### Steering the volume per atom of Cs2Nb2I3Br3 (Amm2) with the biaxial strain in the (001) plane

The volume per atom of Cs2Nb2I3Br3 (Amm2) should come to 32.575 Å³, within 0.030 Å³. The question is which biaxial strain in the (001) plane achieves this, and LDA calculations in the unnamed plane-wave code settle it. The calculations could be run only at -1, -0.5, 0, +0.5 and +1 %.

The search begins at 0 %, which gives 32.343 Å³. So far the value is too low. Physics tells us that stretching a crystal usually gives it more volume. That points the search toward +1 %. The run there gives 32.671 Å³.

Drawing a straight line through the last two results points to about +0.71 %. The closest setting we can use is +0.5 %. It gives 32.509 Å³. The two neighbouring settings +0.5 % and +1 % enclose the target of 32.575 Å³. Yet neither result lands within the tolerance. There is no setting in between to try. The best available is +0.5 %, at 32.509 Å³. A linear estimate places the target near +0.70 %.